Calculations with rev-vdW-DF2 in VASP were used to find the strain along [100] under uniaxial stress at which the volume per atom of Ge4Se3S (Pm) is 22.99 Å³, within 0.02 Å³. Only -1, 0, +1 and +2 % can be run, and nothing in between.

At 0 % the result is 22.95 Å³. The value so far is too low. Since stretching a crystal usually gives it more volume, the next setting to try is +2 %, which gives 23.14 Å³. With the target between the values at 0 % and +2 %, a run at +1 % gives 23.05 Å³. The target of 22.99 Å³ falls between the results for 0 % and +1 %, which are adjacent settings, and both miss it by more than the tolerance. Best available: 0 %, giving 22.95 Å³. A straight line between the two reaches the target near +0.4 %.